## Selecting from crystals that contain palladium by maximum zone-centre phonon frequency without LO shift

This search identifies, among 10 crystals that contain palladium, a crystal whose maximum zone-centre phonon frequency without LO shift equals 213.7 cm⁻¹ within 7.0 cm⁻¹, calculating one candidate at a time (PET-OMat-S, UPET).

Each candidate's mean nearest-neighbour distance, taken from earlier calculations, is listed in the table.

| candidate | structure | mean nearest-neighbour distance (Å) |
|---|---|---|
| Pd2Si | P-62m | 2.4785 |
| CoNi4Pd2Pt | P4mm | 2.5232 |
| In2Ni2Pd | P3m1 | 2.5605 |
| CoCuPdSn | Pmm2 | 2.7017 |
| FePd3B4 | Pm | 1.9985 |
| CoPdSiGe | P2_1 | 2.3616 |
| Mn2CoNi12Pd | I4/mmm | 2.4936 |
| Ni2AuPd | I-4m2 | 2.6582 |
| Pd3Pt3Si2Ge | P-62m | 2.4628 |
| CuPd3 | Cmmm | 2.7249 |

For crystals that contain palladium, earlier results link a larger mean nearest-neighbour distance mostly to a lower maximum zone-centre phonon frequency without LO shift. This guides the selection. The first candidate, In2Ni2Pd, gives 245.8 cm⁻¹. To lower the result, the next candidate has a larger mean nearest-neighbour distance: Ni2AuPd at 2.6582 Å, yielding 215.8 cm⁻¹. This crystal fulfils the requirement, and the search is complete after two runs.